At which pressure does the mean nearest-neighbour distance of BeSe (zinc blende) come to 2.14 Å, within 0.01 Å? Calculations with PBEsol in VASP give the answer. Calculations are available only at the following settings: 0, 3, 6 and 12 GPa.

The search begins with a run at 0 GPa. The result is 2.22 Å. The value so far is too high. Since pressure usually brings the atoms closer together, the next run moves to 3 GPa, which gives 2.20 Å. Drawing a straight line through the last two results, we expect the target at about 12.0 GPa. The run at 12 GPa, the nearest setting we can use, gives 2.14 Å. That is close enough to the target of 2.14 Å, and the search ends after three runs.